To find the biaxial strain in the (0001) plane for which the density of NiPd (P-3m1) is 10.96 g/cm³ (within 0.02 g/cm³), I ran a series of PBEsol calculations in Quantum ESPRESSO 7.5. Only -3, -2, -1 and 0 % can be used as settings.

A first run at 0 % results in 10.74 g/cm³. I found the value to be too low. As stretching a crystal usually lowers its density, the next setting to try was -1 %, and it gave 10.85 g/cm³. A straight line through the last two runs reaches the target at about -2.0 %. The nearest available setting is -2 %, which gives 10.96 g/cm³. This falls within the tolerance, which ends the search after three runs.